The aim is to locate the biaxial strain in the (110) plane for which the mean nearest-neighbour distance of Mg2ZnCdO4 (P4/mmm) comes to 2.157 Å within 0.003 Å, using PBEsol in VASP. Runs are only possible at -2, -1, 0, +1 and +2 %, so the answer has to come from one of those settings.

Starting at 0 %, the calculation yields 2.201 Å. Because stretching a crystal usually moves its atoms apart, a result that is too high points toward -1 %. Running that setting gives 2.179 Å.

From a straight line through the last two runs, the target should be met at around -2.0 %. The closest setting is -2 %, and it gives 2.157 Å. That meets the target within the tolerance, so we can stop here.